### Lattice parameter c of TaC (P3m1) as a function of pressure: locating a target value

The aim is to find the pressure at which the lattice parameter c of TaC (P3m1) reaches 27.329 Å, to within 0.020 Å. This is answered with PBEsol calculations in the unnamed code. The available runs are restricted to 0, 2, 4, 6 and 8 GPa.

At 0 GPa, the starting point, the result is 27.426 Å.

The value so far is too high. Since pressure usually shortens the lattice parameters, the next setting lies on the side this indicates, and 2 GPa gives 27.326 Å.

That lies within tolerance of the target of 27.329 Å, and the search stops after two runs.

If the runs are interpolated, 27.329 Å itself would be reached at about 1.94 GPa.